Our question: among 13 crystals that contain tantalum, which one has a longitudinal speed of sound of 5.5 km/s, to within 0.1 km/s? Each candidate is calculated separately with PET-OMat-S in UPET.

Here is the mean atomic mass of each candidate, known before the search begins.

```
candidate          mean atomic mass (u)
TiTaSi2 (P4/mmm)                   71.2
TiTaMoP3 (P3m1)                    69.6
Ta3VP4 (Pmm2)                      89.7
TaNb3O8 (Cmmm)                     49.0
TaMo2 (CdI2 type)                 124.3
TaNb2VO8 (Cmm2)                    45.5
TaVN (P3m1)                        82.0
TaVMoP3 (P3m1)                     70.1
TaN (P-62m)                        97.5
TiTaRu2 (P2/m)                    107.7
Ta2Ni3Ru3 (Pmmm)                  105.1
Ta5Nb5Ge6 (Cm)                    112.8
TaNbWC3 (I4mm)                     82.3
```

For crystals that contain tantalum, earlier results suggest that a higher mean atomic mass usually goes with a lower longitudinal speed of sound. This helps us decide which candidate to try.

Starting with TaVN, we get a longitudinal speed of sound of 5.7 km/s.

We are above the target, so we go to Ta3VP4, whose mean atomic mass of 89.7 u is higher. This gives 6.0 km/s.

The result for Ta3VP4 moved away from the target, against the rule of thumb. So the mean atomic mass is not all that counts, and we go on with the search. To bring the value down toward the target, we try Ta2Ni3Ru3, with a higher mean atomic mass of 105.1 u. The result is 5.5 km/s.

This crystal matches the target closely enough, and the search is complete.